The task is to find the biaxial strain in the (001) plane at which Al2Ga4SbAs4P (C2) has a volume per atom of 24.159 Å³, to within 0.040 Å³. The answer is sought through GFN1-xTB calculations in tblite. Results can be obtained at -2, -1, 0, +1 and +2 % and at no other setting.

A first run at 0 % gives 23.738 Å³. The search has so far produced a value that is too low. Because stretching a crystal usually gives it more volume, it proceeds to +1 %, where the result is 23.952 Å³. A linear estimate from the last two results places the target near +2.0 %. The closest setting that can be used is +2 %, which yields 24.153 Å³. This falls within the tolerance of the target, so the search ends.